Which biaxial strain in the (10-10) plane gives CoRh (WC type) a Fermi velocity of 3.587 ×10⁵ m/s, to within 0.010 ×10⁵ m/s? PBE runs in Quantum ESPRESSO settle this. Before these calculations, each structure was relaxed with PBEsol. Only the settings -2.4, -1.2, 0, +1.2 and +2.4 % are available for runs.

A first run at 0 % yields 3.674 ×10⁵ m/s. Since the value is too high and the direction is not yet known, the next run is at +1.2 %. It gives 3.708 ×10⁵ m/s. A straight line through the last two runs reaches the target at about −3.1 %. The nearest available setting is −2.4 %, which gives 3.457 ×10⁵ m/s.

The target lies between the results at −2.4 % and 0 %, so the next run is at −1.2 %. It gives 3.584 ×10⁵ m/s. That is within the tolerance. The search stops here, after four runs. For exactly 3.587 ×10⁵ m/s, interpolation between runs gives about −1.16 %.

In order, the runs were as follows.

| strain (%) | mean Fermi velocity (×10⁵ m/s) |
|---|---|
| 0 | 3.674 |
| 1.2 | 3.708 |
| −2.4 | 3.457 |
| −1.2 | 3.584 |